Among 14 crystals that contain tungsten, we look for a minimum direct gap of 1.49 eV within 0.04 eV. Candidates are run one after another with LAK in VASP 6.6.1. The structures had been relaxed beforehand with rev-vdW-DF2.

The candidates and their known mean atomic masses are as follows.

```json
[
  {"candidate": "WMoTe2S2", "structure": "P3m1", "mean atomic mass (u)": 99.85},
  {"candidate": "WMoO6", "structure": "Pmc2_1", "mean atomic mass (u)": 46.97},
  {"candidate": "WMo3Te2Se6", "structure": "P3m1", "mean atomic mass (u)": 100.06},
  {"candidate": "WS3", "structure": "P-42_1m", "mean atomic mass (u)": 70.00},
  {"candidate": "WMoSeS3", "structure": "R3m", "mean atomic mass (u)": 75.82},
  {"candidate": "W3MoSe8", "structure": "P-6m2", "mean atomic mass (u)": 106.60},
  {"candidate": "WMo3S8", "structure": "P-6m2", "mean atomic mass (u)": 60.68},
  {"candidate": "W3Se2S4", "structure": "Cm", "mean atomic mass (u)": 93.08},
  {"candidate": "WSe2", "structure": "R3m", "mean atomic mass (u)": 113.93},
  {"candidate": "NbReW2Se8", "structure": "Pmm2", "mean atomic mass (u)": 106.55},
  {"candidate": "W2Te2SeS", "structure": "P3m1", "mean atomic mass (u)": 122.32},
  {"candidate": "WMo3Se8", "structure": "P-6m2", "mean atomic mass (u)": 91.95},
  {"candidate": "WS2", "structure": "P6_3/mmc", "mean atomic mass (u)": 82.65},
  {"candidate": "WMoTe4", "structure": "P-3m1", "mean atomic mass (u)": 131.70}
]
```

The choice is guided by earlier results for crystals that contain tungsten: where the mean atomic mass is higher, the minimum direct gap is mostly smaller.

For WMo3S8, the first candidate, the result is 1.65 eV. The value lies above the target. Next is WMoSeS3, whose mean atomic mass of 75.82 u is higher, and it gives 1.13 eV. A straight line through the last two results puts the target at a mean atomic mass of about 65.34 u. Of the candidates left, WS3 comes nearest with 70.00 u, and it gives 1.46 eV. Here the search ends, since this is the crystal that was looked for.